Among 14 crystals that contain oxygen, one with an elastic constant C11 of 315.90 GPa, within 7.00 GPa, is sought. Candidates are calculated one at a time with MACE-MPA-0 in MACE 0.3.16. The formation energy of each candidate, known from earlier calculations, is listed below.

```
candidate           formation energy (eV/atom)
ZnCdGePbO6 (R3)                         −1.360
CaTiSeO2 (P3m1)                         −2.517
NaLiLu2O4 (I-4m2)                       −3.080
NbSnPb2O6 (P4/mmm)                      −1.795
SrCuO2 (P4/mmm)                         −1.854
Al2GaInO6 (P-3m1)                       −2.469
NaSr2BrO6 (Fm-3m)                       −1.543
SrZr2PbO6 (Fm-3m)                       −2.948
LaRu2BiO6 (R3)                          −1.675
SrCaRu2O6 (P4/mmm)                      −1.846
Zn2SeO (P3m1)                           −0.950
LiBiO3 (R-3)                            −1.345
Hf3Nb2O10 (I4/mmm)                      −3.171
NaLaHf2O6 (P4/mmm)                      −3.420
```

For crystals that contain oxygen, earlier results show that a higher formation energy mostly goes with a lower elastic constant C11, and this guides the choice. The first candidate is SrCuO2, with an elastic constant C11 of 235.78 GPa. The result is too low, which points to a lower formation energy. The next candidate is therefore CaTiSeO2, with a formation energy of −2.517 eV/atom, and it gives 132.95 GPa. Against expectation from the formation energy, the result for CaTiSeO2 lies further from the target. Further candidates follow. Since the result is too low, NaLaHf2O6 is taken next, with its lower formation energy of −3.420 eV/atom. It gives 318.36 GPa. The crystal sought is thus found, its value meeting the target of 315.90 GPa within the tolerance.